### Searching crystals that contain lanthanum for a target bulk modulus

The aim is to find, among 12 crystals that contain lanthanum, one with a bulk modulus of 24.1 GPa to within 1.0 GPa. I compute the bulk modulus for one candidate at a time using PBE+D3(BJ) in the unnamed code. From earlier calculations, I have the following values of mean nearest-neighbour distance for the candidates.

| candidate | structure | mean nearest-neighbour distance (Å) |
|---|---|---|
| LaBiTe2O | P4/nmm | 2.731 |
| La2I3Cl3 | Amm2 | 3.025 |
| La3YI4O4 | I4mm | 2.675 |
| LaYI2O2 | Imma | 2.643 |
| LaYGeI2 | P2/m | 3.042 |
| La4Te3S3 | R3m | 3.008 |
| La3YGe2I4 | Pm | 3.079 |
| LaBiI2O2 | P4mm | 2.720 |
| LaIO | P4/nmm | 2.749 |
| LaY3Ge2I4 | Pm | 3.004 |
| LaY3I4O4 | I4mm | 2.624 |
| Ba2LaNbO6 | C2/m | 2.180 |

Among crystals that contain lanthanum, a larger mean nearest-neighbour distance has mostly gone with a lower bulk modulus in earlier results, and I rely on this to choose among the candidates.

1. I start with LaY3Ge2I4, whose bulk modulus comes out as 26.2 GPa.
2. Since the value is too high, the next candidate should have a larger mean nearest-neighbour distance. I take La2I3Cl3 (3.025 Å), which yields 26.1 GPa.
3. With the result above the target, I move to LaYGeI2, whose mean nearest-neighbour distance of 3.042 Å is larger. The calculation gives 25.8 GPa.
4. Too high. A crystal with a larger mean nearest-neighbour distance comes next, namely La3YGe2I4 at 3.079 Å, which gives 24.8 GPa.

This crystal is the one sought, as its value is close enough to 24.1 GPa to meet the tolerance.